This search determines which of 11 crystals of space group P3m1 reaches an elastic constant C12 of 30 GPa within 2 GPa. The elastic constant C12 is obtained with PBE in CP2K, for one candidate per run.

The volume per atom of each candidate, known from earlier calculations, is listed below.

| candidate | volume per atom (Å³) |
|---|---|
| GaAlAs2 | 23.85 |
| TiMoSeS | 15.80 |
| InBSbP | 22.48 |
| SiGe | 22.02 |
| Al3CuPt | 15.83 |
| ZnHgS2 | 23.51 |
| ZnCd2S3 | 24.18 |
| LiInS2 | 23.69 |
| Al2GaSbP2 | 23.94 |
| Cd2SeS | 28.15 |
| Zn2SeS | 22.01 |

Among crystals of space group P3m1, a larger volume per atom has mostly gone with a lower elastic constant C12 in earlier results. The next candidate is chosen on this basis.

Starting with InBSbP, the calculation yields an elastic constant C12 of 37 GPa. Above target. Selecting a larger volume per atom: LiInS2, volume per atom 23.69 Å³, result 31 GPa. The result agrees with the target of 30 GPa within the tolerance. This crystal is therefore the one sought, found after two runs.